## Searching films that contain oxygen for a target ionisation energy

Among 10 films that contain oxygen, we are looking for an ionisation energy of 6.900 eV, within 0.100 eV, calculating one candidate after another with PBE in Quantum ESPRESSO. Here is the band gap of every candidate, as found in earlier calculations.

| candidate | crystal structure | film | band gap (eV) |
|---|---|---|---|
| ZrTi3O8(010) | Cmmm | 10.0 Å | 1.5 |
| BaWO4(001) | I4_1/a | 9.7 Å | 4.5 |
| MgO(001) | Pm-3n | 6.6 Å | 0.4 |
| ScAl2GaO6(0001) | – | 9 Å, Sc at the surface | 2.4 |
| MgZnSn2O6(0001) | – | 10 Å, Zn at the surface | 2.5 |
| CdO(110) | zinc blende | 10.9 Å | 0.5 |
| SrTiO3(100) | I4/mcm | 8.3 Å | 2.4 |
| MgTiCu2O4(010) | C2/m | 7.6 Å | 0.5 |
| HfO2(001) | P2_1/c | 13.1 Å | 3.8 |
| Al2O3(110) | C2/m | 5.7 Å | 3.8 |

For films that contain oxygen, past results suggest that a higher ionisation energy usually comes with a larger band gap. We pick candidates with that in mind.

The search opens with MgO(001). Its ionisation energy is 4.239 eV.

The result is below the target, so the next pick has a larger band gap. That is HfO2(001), with 3.8 eV, and it gives 7.048 eV.

The value is too high, so we went for ScAl2GaO6(0001), which has a smaller band gap of 2.4 eV. It gives 3.720 eV.

That is too low, so we moved to a crystal with a larger band gap: MgZnSn2O6(0001), at 2.5 eV. It gives 6.919 eV.

This is the one we were looking for, found after four runs.